The task is to locate the biaxial strain in the (0001) plane at which Ti4ZnSnN2 (P-6m2) reaches a strain normal to the plane of -0.384 %, with a tolerance of 0.080 %. Calculations were done with optB86b-vdW in VASP. Only the following settings can be checked: -1, -0.5, +0.5 and +1 %.

Run 1 was made at -1 % and gave 0.828 %. At this stage the value is too high. Given that a crystal that is stretched in a plane usually gets thinner across it, -0.5 % is the setting to try. It returns 0.404 %.

Drawing a straight line through the last two results puts the target near +0.43 %. At +0.5 %, the nearest setting available, the result is -0.393 %. The result meets the target (-0.384 %) within tolerance. Search complete.